## Screening the Fermi velocity of crystals with the rock-salt structure

The question is which of 13 crystals with the rock-salt structure has a Fermi velocity of 12.00 ×10⁵ m/s, within 0.30 ×10⁵ m/s. The Fermi velocity is calculated with PBE+D3(BJ) in VASP, one candidate at a time. For each candidate, the volume per atom is known from earlier calculations and appears in the following table.

```
candidate  volume per atom (Å³)
BiTe                      32.88
SbTe                      30.32
InS                       22.11
ZnSe                      18.54
CuO                        9.30
GeC                       10.26
LuTe                      26.50
ScSe                      19.72
AlAs                      17.92
BeTe                      18.35
InSe                      24.90
AuSe                      19.90
CuSe                      16.24
```

For crystals with the rock-salt structure, earlier results link a larger volume per atom with a higher Fermi velocity in most cases, which indicates where to look next.

1. Calculation starts with ScSe, whose Fermi velocity comes out at 6.60 ×10⁵ m/s.
2. This is too low, so a crystal with a larger volume per atom is next: BiTe, with 32.88 Å³. It gives 12.06 ×10⁵ m/s.

This crystal is the one sought, which ends the search after two runs.